Volume per atom of Sr2ZnBi2 (Ibam) as a function of strain along [001] under uniaxial stress

The target is a volume per atom of 33.97 Å³ for Sr2ZnBi2 (Ibam), within 0.04 Å³. To find the strain along [001] under uniaxial stress that gives it, runs with r2SCAN in VASP were made. Only the following settings are available for the runs: -1.2, 0, +1.2 and +2.4 %.

Starting at 0 %, the calculation yields 33.75 Å³. So far the value is too low. Since stretching a crystal usually gives it more volume, the next setting lies on the side that corrects this, and +2.4 % gives 34.23 Å³. Drawing a straight line through the last two results puts the target near +1.1 %, so the next run is at +1.2 %. It gives 33.99 Å³. This lies within the tolerance, and the search ends here.

Listed in the following table are all runs, in the order they were made.

| strain (%) | volume per atom (Å³) |
|---|---|
| 0 | 33.75 |
| 2.4 | 34.23 |
| 1.2 | 33.99 |